Screening crystals that contain oxygen for a target minimum direct gap

Using HSEsol in VASP, we look for a crystal with a minimum direct gap of 4.811 eV, within 0.200 eV, among 15 crystals that contain oxygen. The candidates are calculated one by one. The structures used here come from an earlier relaxation with PBE.

We already know the mean atomic mass of all candidates. They are listed below.

| candidate | mean atomic mass (u) |
|---|---|
| SnO2 (Fd-3m) | 50.24 |
| Si3SnO8 (C2/m) | 27.58 |
| ZrGe3O8 (C222) | 36.43 |
| Ti2N2O (Cmc2_1) | 27.95 |
| BaZrO3 (cubic perovskite) | 55.31 |
| Sc2HfGeO7 (Cmc2_1) | 41.18 |
| Ba4Cu2S3O3 (Cm) | 68.38 |
| WSnO5 (Pm) | 54.65 |
| SiO2 (C222_1) | 20.03 |
| ScPb2SbO6 (Fm-3m) | 67.71 |
| HfTiO4 (P-4m2) | 48.39 |
| Sr2HfSi2O8 (P4bm) | 41.38 |
| ZrTiSn2O6 (R3m) | 47.25 |
| CaTiO3 (R-3) | 27.19 |
| YScB2O6 (R-3) | 25.15 |

Earlier results tell us something useful here: among crystals that contain oxygen, the minimum direct gap is mostly smaller when the mean atomic mass is higher. The choice of candidates follows this trend. Starting with Sc2HfGeO7, we get a minimum direct gap of 3.379 eV. That is too low, so the next candidate should have a lower mean atomic mass: Ti2N2O, with 27.95 u. It gives 3.236 eV. The result for Ti2N2O moved away from the target, against the rule of thumb. So the mean atomic mass is not all that counts. We continue the search. Since we are below the target, we move to a lower mean atomic mass and try SiO2, with a mean atomic mass of 20.03 u. This gives 7.328 eV. From a linear estimate based on the last two runs, the target should lie at a mean atomic mass near 24.90 u. The closest candidate left is YScB2O6, with 25.15 u. Its result is 6.514 eV. That is too high, so the next candidate should have a higher mean atomic mass: Si3SnO8, with 27.58 u. It gives 4.903 eV. The result is within the tolerance, and this crystal is the one the search was after.